Among 11 crystals of three elements, the search looks for a band gap of 4.8 eV, within 0.1 eV. Each candidate receives its own calculation with r2SCAN in GPAW. The calculations use crystal structures relaxed beforehand with another method, PBEsol.

Each candidate comes with a known mean atomic mass, given below.

```
candidate          mean atomic mass (u)
TiSi2O6 (C2)                         22
YNi2P2 (I4/mmm)                      54
Ga3As2N (Cmc2_1)                     62
ScGaN2 (R-3m)                        36
Co2PtSi6 (Immm)                      53
TaNiH (Amm2)                         80
Al5Ga2As7 (C2)                       57
Al2AsP (R3m)                         40
Si7PbC8 (P3m1)                       31
LiIn2Pt (Heusler)                   108
In2SbN (P-4m2)                       91
```

Among crystals of three elements, a higher mean atomic mass mostly goes with a smaller band gap, according to earlier results. The search uses this to choose candidates. Al2AsP comes first and gives 1.7 eV. Since the value lies below the target, the search picks TiSi2O6, whose mean atomic mass of 22 u is lower. It gives 4.8 eV. This matches the target of 4.8 eV, and the search ends after two runs.